We seek, among 14 crystals of three elements, a crystal whose maximum zone-centre phonon frequency without LO shift is 110.9 cm⁻¹ to within 20.0 cm⁻¹. Each candidate is calculated in turn using PET-MAD-S 1.6 in UPET.

The table lists the known mean atomic mass of every candidate.

| candidate | mean atomic mass (u) |
|---|---|
| RbBr2F (P4/mmm) | 66 |
| HfPt8Mo (P-1) | 184 |
| ZrNb3N4 (R-3m) | 53 |
| Lu3AlC (Pm-3m) | 113 |
| MgPtSe2 (C2/m) | 94 |
| TiWSn4 (Fdd2) | 118 |
| BaHF (half-Heusler) | 52 |
| TaNb2C3 (P-3m1) | 67 |
| ZrTaSi2 (P2_1/m) | 82 |
| SrCdF4 (P4/nmm) | 46 |
| CaTlBi (half-Heusler) | 151 |
| Sc7InN8 (Cmmm) | 34 |
| Cu3Ag3Au2 (P4mm) | 114 |
| Cu2ICl (P3m1) | 72 |

Among crystals of three elements, a higher mean atomic mass mostly goes with a lower maximum zone-centre phonon frequency without LO shift, according to earlier results. The search uses this rule.

Start with ZrTaSi2. The result is 436.2 cm⁻¹. This result is too high. A crystal with a higher mean atomic mass is tried next. That is CaTlBi, with a mean atomic mass of 151 u. It gives 103.8 cm⁻¹. Since this agrees with the target 110.9 cm⁻¹, the crystal sought has been found.